### Biaxial strain in the (001) plane as a control on the strain normal to the plane of CrW3C2N2 (Fmm2)

At which biaxial strain in the (001) plane does the strain normal to the plane of CrW3C2N2 (Fmm2) come to -1.245 %, within 0.300 %? Calculations with SevenNet-0 in SevenNet 0.13.0 are used to answer this. Only the settings -2.4, -1.2, +1.2 and +2.4 % were available for the runs.

Starting at -1.2 %, the calculation gives 1.318 %. So far the result is too high, and because a crystal that is stretched in a plane usually gets thinner across it, the search moves to +2.4 %. There the calculation gives -2.701 %.

Linear estimation from the last two runs gives about +1.1 %. At +1.2 %, the closest setting available, the result is -1.178 %. Here the target of -1.245 % is met within the tolerance, after three runs in total.

In the table below, the runs described so far are listed in the order in which they were carried out.

```
strain (%),normal strain (%)
-1.2,1.318
2.4,-2.701
1.2,-1.178
```